For TaMnGe4 (C2/m), the thickness of a film with (100) faces is varied until the calculated net spin moment per atom equals 0.470 μB within 0.010 μB. All runs use PBEsol in GPAW. Calculations are available only at the settings 4.1, 8.2, 12.4 and 16.5 Å.

The initial run is made at 8.2 Å and gives 0.302 μB.

The value is below the target, and one result alone does not indicate the direction to go. A second run at 4.1 Å gives 0.475 μB. That result is within the tolerance, and the search is complete after two runs.